### Finding the biaxial strain in the (100) plane that gives GaIn2AuP4 (Pmm2) a chosen mean nearest-neighbour distance

For GaIn2AuP4 (Pmm2), we look for the biaxial strain in the (100) plane that gives a mean nearest-neighbour distance of 2.4152 Å, to within 0.0020 Å. Each run is a PBEsol calculation in VASP. The choice is restricted to -2.4, -1.2, 0, +1.2 and +2.4 %, since these are the only settings at which a run can be made.

We begin at -2.4 % and obtain 2.3842 Å.

So far the value is too low. Physics gives a clear hint here: stretching a crystal usually moves its atoms apart. Following that hint, we move to 0 % and obtain 2.4047 Å.

A straight line through the last two runs reaches the target at about +1.2 %. The nearest setting available is +1.2 %, which gives 2.4159 Å.

We have our answer: +1.2 %, giving 2.4159 Å. It took three runs to get there.